For Ta2W3CN4 (P-6m2), the goal is a mean nearest-neighbour distance of 2.197 Å, with a tolerance of 0.002 Å. The setting to vary is the biaxial strain in the (11-20) plane, and each run is an r2SCAN calculation in VASP 6.6.1. The available runs cover -2, -1, 0, +1 and +2 % and nothing in between.

We start at 0 % and obtain 2.187 Å.

It is known that stretching a crystal usually moves its atoms apart. With the current value too low, the search moves to +1 % and obtains 2.192 Å.

The last two results, joined by a straight line, suggest about +2.0 %. At +2 %, the nearest setting on offer, the value is 2.197 Å.

This lies close enough to the target to end the search.